Biaxial strain in the (001) plane required for a given strain normal to the plane of Si2GeC (P-4m2)

Calculations with PBE in GPAW are used to find the biaxial strain in the (001) plane that brings the strain normal to the plane of Si2GeC (P-4m2) to -0.945 % within 0.200 %. Calculations are available only at the following settings: -2, -1, +1 and +2 %.

At -1 %, the initial run gives 0.644 %. At this stage the result is too high. It is known that a crystal that is stretched in a plane usually gets thinner across it. The search therefore moves to +1 %, where the value is -0.857 %. The target of -0.945 % is met at +1 %, with -0.857 %, after two runs.